Which of 11 oxygen vacancies has a defect formation energy of 3.657 eV, within 0.100 eV? Calculations with r2SCAN in VASP 6.6.1 answer this, one candidate at a time.

The maximum shift of a host atom of each candidate is already known from earlier calculations and is listed in the following table.

| candidate | crystal structure | defect | max. shift of a host atom (Å) |
|---|---|---|---|
| TiO2 | rutile | O vacancy, cell of 23 atoms | 0.37 |
| Hf2SiGeO8 | I-4 | O vacancy (next to 1 Si), cell of 23 atoms | 0.20 |
| ZrSiO | P4/nmm | O vacancy, cell of 23 atoms | 0.07 |
| TiGeO4 | P-42_1m | O vacancy (next to 2 Ge and 1 Ti), cell of 23 atoms | 0.34 |
| Si3SnO8 | C2 | O vacancy (site 3 of 4), cell of 23 atoms | 0.44 |
| ScAl2GaO6 | R3 | O vacancy (site 1 of 2), cell of 39 atoms | 0.23 |
| Sr2MnO4 | I4/mmm | O vacancy (next to 1 Mn), cell of 27 atoms | 0.19 |
| Sr2TiNbO6 | P4/mmm | O vacancy (next to 1 Nb and 1 Ti), cell of 29 atoms | 0.14 |
| TaNb2VO8 | Cmm2 | O vacancy (site 2 of 4), cell of 23 atoms | 0.16 |
| NaHO | Pbcm | O vacancy, cell of 23 atoms | 1.04 |
| TiSiO4 | C2/m | O vacancy (next to 3 Si), cell of 35 atoms | 1.12 |

Earlier results for oxygen vacancies show that those with a larger maximum shift of a host atom mostly have a lower defect formation energy. This guides the choice among the candidates.

A first calculation, for the O vacancy in Sr2TiNbO6, gives 6.699 eV. The value is above the target, and the next candidate is therefore the O vacancy in Si3SnO8, whose maximum shift of a host atom of 0.44 Å is larger. Its result is 3.825 eV. Being too high, this points towards a larger maximum shift of a host atom. The candidate the O vacancy in NaHO, with a maximum shift of a host atom of 1.04 Å, gives 3.969 eV. The result for the O vacancy in NaHO departs from the target, against the rule of thumb, which makes clear that the maximum shift of a host atom is not all that counts. The search proceeds nonetheless. As the last result is too high, we move to the O vacancy in TiSiO4, whose maximum shift of a host atom is larger at 1.12 Å, and obtain 3.627 eV. This time the target is met: the O vacancy in TiSiO4 gives 3.627 eV, found after four runs.